### Target volume per atom of MgZn2O3 (Cm) by varying the biaxial strain in the (100) plane

At which biaxial strain in the (100) plane does the volume per atom of MgZn2O3 (Cm) reach 11.982 Å³, within 0.020 Å³? Calculations with rigid-ion Morse in LAMMPS 22 Jul 2025 answer this. We can run at 0, +1.2, +2.4 and +3.6 % and at no other setting.

Starting at 0 %, we obtain 11.771 Å³. With the value too low and given that stretching a crystal usually gives it more volume, the search continues at +1.2 %: 11.884 Å³. A straight line through the last two runs reaches the target near +2.2 %. The nearest available setting, +2.4 %, gives 11.996 Å³. The result is within tolerance, which ends the search after three runs.